Screening crystals of space group R3 by their minimum direct gap

Calculations with PBE in VASP 6.6.1 are used to identify which of 10 crystals of space group R3 reaches a minimum direct gap of 2.912 eV, within 0.100 eV, by taking the candidates one at a time. The table below lists, for each candidate, the volume per atom obtained in earlier calculations.

| candidate | volume per atom (Å³) |
|---|---|
| TiCd2GeO6 | 12.080 |
| Sc2GaInS6 | 21.129 |
| Al3GaSe6 | 21.362 |
| MgTi2CdO6 | 11.321 |
| SrHfFe2O6 | 12.089 |
| Mg2TiGeS6 | 19.576 |
| Ag6WSiO8 | 15.909 |
| ZnCdSi2O6 | 10.674 |
| InB2P3 | 16.197 |
| NaLiNbSbS6 | 25.460 |

For crystals of space group R3, earlier results suggest that the volume per atom and the minimum direct gap tend to move in opposite directions: a larger volume per atom mostly comes with a smaller minimum direct gap. This guides the choice of candidates.

Our first calculation is for Al3GaSe6, and it returns a minimum direct gap of 0.548 eV. Because the last value is too low, the next candidate should have a smaller volume per atom. ZnCdSi2O6, at 10.674 Å³, is chosen and yields 2.927 eV. This crystal is therefore the one the search was looking for.